### The density of crystals of space group Im-3m: finding a suitable crystal

In this exercise, the density of 10 crystals of space group Im-3m is calculated candidate by candidate with PBE in the unnamed code, until one is found at 7.112 g/cm³ within 0.200 g/cm³. Each candidate's mean atomic mass is known already, and the table below lists it.

| candidate | mean atomic mass (u) |
|---|---|
| AlAu3 | 154.47 |
| La3O | 108.18 |
| SiAs3 | 63.21 |
| GaSe3 | 76.66 |
| Be4Sb3 | 57.33 |
| Bi3F | 161.48 |
| GaO3 | 29.43 |
| GaS3 | 41.48 |
| Zr7Ge | 88.90 |
| KSc3Si4 | 35.79 |

The choice is guided by a tendency seen in earlier results for crystals of space group Im-3m: a higher mean atomic mass mostly goes with a higher density. Starting with Zr7Ge, we obtain 6.772 g/cm³. The result falls short of the target. We therefore turn to La3O, whose mean atomic mass is higher at 108.18 u, and obtain 7.180 g/cm³. The result matches the target of 7.112 g/cm³ within the tolerance, so this is the crystal we were looking for.